Finding the thickness of a film with (10-10) faces that gives CdSe (wurtzite) a desired band gap

At which thickness of a film with (10-10) faces does the band gap of CdSe (wurtzite) come to 1.83 eV, within a tolerance of 0.04 eV? To answer this, a series of HSE06@PBE calculations was run in GPAW 26.7.0. Before these calculations were carried out, the crystal structures had been relaxed with a different method, PBEsol. Calculations are available only at 3.7, 7.5, 11.2 and 14.9 Å, so the answer can be given only in terms of these settings.

The search begins at 11.2 Å, where the calculation yields 1.93 eV. Since the result is too high and the direction of change is not yet known, a second run is carried out at 14.9 Å, which yields 1.81 eV. This falls within the tolerance around the target of 1.83 eV, so the search closes after two runs.